### Required biaxial strain in the (0001) plane for a target strain normal to the plane in NbMo3S8 (P-6m2)

This memo tracks a search on NbMo3S8 (P-6m2). The biaxial strain in the (0001) plane is varied until the strain normal to the plane is 0.5 % within 0.1 %. All runs use PBE+D3(BJ) in VASP 6.6.1. Results can be obtained only for -3, -1.5, +1.5 and +3 %.

First run, at -3 %: 1.0 %. Current result: too high. From physics, a crystal that is stretched in a plane usually gets thinner across it. So the search moves to -1.5 %. Result: 0.5 %. The target was 0.5 %. This result is within the tolerance, so the search stops.